Which of 13 crystals that contain antimony has a density of 5.91 g/cm³, within 0.20 g/cm³? Calculations with r2SCAN in GPAW 26.7.0 answer this, one candidate at a time.

Each candidate's mean atomic mass is known beforehand, as the following table shows.

| candidate | structure | mean atomic mass (u) |
|---|---|---|
| AuSbS2 | R3m | 95.7 |
| LiSbS2 | C2/c | 48.2 |
| InSb | I-4m2 | 118.3 |
| ZrCoSb | half-Heusler | 90.6 |
| PbSbS2 | P6_3/mmc | 98.3 |
| CdSnSb2 | I-42d | 118.7 |
| AlSb | zinc blende | 74.4 |
| Mo3Sb2 | R-3m | 106.3 |
| Al2InSbAs2 | I-4m2 | 73.4 |
| In5Sb2As3 | C2 | 104.2 |
| AlB3Sb4 | Amm2 | 68.3 |
| Na4PtRuSb4 | C2/m | 87.5 |
| NaCdSb | P4/nmm | 85.7 |

In earlier results for crystals that contain antimony, the mean atomic mass and the density have mostly risen together, so that a higher mean atomic mass points to a higher density. This serves as a guide for the search.

A first calculation, for AuSbS2, gives 6.36 g/cm³.

This is too high, so a crystal with a lower mean atomic mass comes next: ZrCoSb, whose mean atomic mass is 90.6 u. It gives 8.10 g/cm³.

With ZrCoSb the result moves away from the target rather than towards it. The mean atomic mass is thus not all that matters, though it still guides the further search. Since the result exceeds the target, we turn to a lower mean atomic mass and take AlB3Sb4, with 68.3 u, which gives 5.45 g/cm³.

Joining the last two results by a straight line suggests a mean atomic mass of about 72.2 u for the target. Among the crystals not yet calculated, Al2InSbAs2, with 73.4 u, lies nearest, and its result is 4.55 g/cm³.

Contrary to the rule of thumb, Al2InSbAs2 takes the result further from the target, which shows that the mean atomic mass is not the only factor at work. We continue the search all the same. Since the result falls short of the target, we turn to a higher mean atomic mass and take Na4PtRuSb4, with 87.5 u, which gives 5.74 g/cm³.

The value lies within the tolerance, so this is the crystal the search was meant to find.